## Finding a crystal with a given minimum direct gap among crystals that contain bismuth

Here is the question. Which of these 9 crystals that contain bismuth has a minimum direct gap of 3.48 eV, within 0.06 eV? We calculate the minimum direct gap one candidate at a time, with HSE03 in the unnamed code. The atoms were not relaxed in these runs. That step had been done before, with PBE.

Each candidate comes with a known mean atomic mass. The table shows these values.

```
candidate              mean atomic mass (u)
TlBiTe2 (R-3m)                       167.14
Sc2AlBiO6 (R3)                        42.19
ZrCoBi (half-Heusler)                119.71
LiTi2BiO6 (P4/mmm)                    40.76
LiHf2BiO6 (P4/mmm)                    66.89
LiZr2BiO6 (P4/mmm)                    49.44
AgBiO2 (P6_3/mmc)                     87.21
BaLiBiTeO6 (F-43m)                    57.68
LiGe2BiO6 (P4/mmm)                    45.72
```

For crystals that contain bismuth, a higher mean atomic mass mostly goes with a smaller minimum direct gap. That is what earlier results show. So it guides which candidate we pick. We start with BaLiBiTeO6. The result is 2.56 eV. We fell short. So we pick LiTi2BiO6, which has a lower mean atomic mass of 40.76 u. The result is 3.58 eV. The last two results define a straight line. That line reaches the target near a mean atomic mass of 42.42 u. So we take Sc2AlBiO6, at 42.19 u, and get 3.48 eV. That result falls inside the tolerance. The search ends here with this crystal, after three runs.